The aim is to find the share of In replaced by Al at which In2O3 (Pbcn) has a formation energy of −1.54 eV/atom, within 0.07 eV/atom. The formation energy is calculated with SevenNet-0 in SevenNet 0.13.0. Calculations are available only at 0, 37.5, 62.5, 75 and 100 %.

A first calculation at 37.5 % gives −2.05 eV/atom. This lies below the target, and the direction is not yet known. The second run, at 75 %, gives −2.57 eV/atom.

A linear estimate from the last two runs places the target near 1 %. The closest setting that can be run is 0 %, and it gives −1.58 eV/atom. The result lies within the tolerance, so the search stops here.